Screening point defects in crystals that contain carbon for a target change in volume per atom

I am looking for a crystal among 9 point defects in crystals that contain carbon whose change in volume per atom is 2.87 %, give or take 0.10 %. Each candidate is calculated separately with r2SCAN in VASP.

Earlier calculations give the distance to the site's neighbours for each candidate, as follows.

```
candidate   crystal structure                      defect  mean distance to neighbours (Å)
Zr3VC4                  Pm-3m  Ta-doped, cell of 32 atoms                           2.3103
Ti3WC4                   R-3m                       25% B                           2.2399
Ti2NbCN2                 Imm2                       25% P                           2.4215
Si2GeSnC2               I-4m2   P-doped, cell of 30 atoms                           1.8597
SiGe2C3                    Cm  In-doped, cell of 36 atoms                           2.2124
TiNbC2                   R-3m   W-doped, cell of 28 atoms                           2.1827
HfTa3C4                 Pm-3m   P-doped, cell of 32 atoms                           2.4239
Si3Ge5C2                   Cm                      10% Sb                           2.5899
Si5Ge2SnC2                R3m                       25% B                           2.1027
```

My choice follows a trend from earlier results for point defects in crystals that contain carbon: a larger distance to the site's neighbours mostly means a larger change in volume per atom.

The first candidate is In-doped SiGe2C3, with a change in volume per atom of 1.56 %.

That is too low, so the next candidate should have a larger distance to the site's neighbours. I chose Ta-doped Zr3VC4, whose distance to the site's neighbours is 2.3103 Å. It gives 0.80 %.

Contrary to the rule, Ta-doped Zr3VC4 ends up further from the target. Distance to the site's neighbours does not decide everything, and the search goes on. Since the result is below the target, I picked a crystal with a larger distance to the site's neighbours: P-doped HfTa3C4, at 2.4239 Å. It gives 2.85 %.

This crystal meets the criterion, so I stopped after three runs.